### Searching crystals that contain oxygen for a target Debye temperature

We want to find, among 10 crystals that contain oxygen, one with a Debye temperature of 386.3 K give or take 7.0 K. Each candidate is calculated in turn using UPET with PET-OMat-S. Each candidate's volume per atom is known from previous calculations and is listed below.

| candidate | structure | volume per atom (Å³) |
|---|---|---|
| La2ScAlO6 | Pm | 15.53 |
| Hf2TiNbO8 | Pmmm | 12.14 |
| Cu2SO | R-3m | 11.76 |
| YClO | P4/nmm | 17.13 |
| CrFeO3 | R32 | 10.44 |
| Li2CuWMoO8 | P1 | 11.20 |
| BaTaO3 | cubic perovskite | 14.06 |
| NaFeBi2O6 | R3 | 14.06 |
| ScTaO4 | I4_1md | 12.16 |
| CaCdFe4O8 | R3m | 12.38 |

Previous results for crystals that contain oxygen show Debye temperature mostly decreasing as volume per atom increases, so the candidates are chosen with that in mind.

1. First up is BaTaO3. The calculation gives a Debye temperature of 427.0 K.
2. Too high, so we pick a candidate with a larger volume per atom. La2ScAlO6 has 15.53 Å³ and gives 388.7 K.

That matches 386.3 K within the tolerance, so this crystal is the one, found after two runs.